To find the pressure at which AlN (wurtzite) has an elastic constant C13 of 165.6 GPa, within 4.0 GPa, a series of PBEsol calculations was run in Quantum ESPRESSO 7.5. Only the settings 0, 5, 10, 15 and 20 GPa were available for the runs.

At 0 GPa, the first calculation gives a value of 107.2 GPa. The opening run sat at one end of the available settings, and the value it produced was too low. The remaining candidates all lie on one side, so 10 GPa comes next. Its result is 146.3 GPa. From the last two runs, a linear estimate puts the target at about 14.9 GPa. The closest setting available is 15 GPa, and there the result is 166.0 GPa. This is within the tolerance of the target, so the search ends here.